### Search over pressure for a target maximum zone-centre phonon frequency without LO shift of TiO2 (I4_1/amd)

The pressure is sought at which the maximum zone-centre phonon frequency without LO shift of TiO2 (I4_1/amd) comes to 617 cm⁻¹, to within 2 cm⁻¹. Runs use PBE with VASP 6.6.1. The entries for this crystal cover 0, 4, 8 and 12 GPa and no other settings.

The first run, at 0 GPa, gives 601 cm⁻¹.

A value below the target at the end of the range leaves only one direction open. The run with 4 GPa comes next and gives 618 cm⁻¹.

The result meets the target of 617 cm⁻¹ within the tolerance. The search is complete.

By interpolation between runs, 617 cm⁻¹ corresponds to roughly 3.76 GPa.